The search concerns which of 11 zinc-doped crystals has a substitution energy of 1.700 eV to within 0.090 eV. Candidates are evaluated one by one using PET-OMat-S in UPET.

The change in volume per atom of each candidate, as known from earlier calculations, is listed in the following table.

| candidate | crystal structure | defect | change in volume (%) |
|---|---|---|---|
| NiPtSi2 | Pmn2_1 | Zn-doped, cell of 32 atoms | 1.5 |
| Cu2HgSiTe4 | I-42m | Zn-doped, cell of 40 atoms | -1.0 |
| MgAl4 | P-1 | Zn-doped, cell of 35 atoms | -1.1 |
| CoNi3Si8 | C2/m | Zn-doped, cell of 36 atoms | 2.3 |
| Pt2MoSi3 | Pmc2_1 | Zn-doped, cell of 24 atoms | 0.2 |
| AlGaBiSb | P3m1 | Zn-doped, +0.75% biaxial strain in the (0001) plane, cell of 36 atoms | -0.2 |
| AlFe3 | Fm-3m | Zn-doped, cell of 32 atoms | 0.3 |
| Au3Pt | Cu3Au type | Zn-doped, cell of 32 atoms | -0.1 |
| SnP | rock salt | Zn-doped, cell of 32 atoms | -1.7 |
| Ga2Ag2TeSe3 | Fmm2 | Zn-doped, cell of 32 atoms | -0.5 |
| Au | I4/mmm | Zn-doped, +1.6% biaxial strain in the (001) plane, cell of 27 atoms | -0.5 |

Candidates are selected on the basis that, for zinc-doped crystals, earlier results mostly link a larger change in volume per atom with a higher substitution energy.

1. The search begins with Zn-doped Pt2MoSi3, for which a substitution energy of 0.686 eV is calculated.
2. The result lies below the target, and the next candidate is therefore Zn-doped NiPtSi2, whose change in volume per atom is larger at 1.5 %. A value of 1.710 eV is obtained.

This crystal is therefore the one sought, and the search was ended after two runs.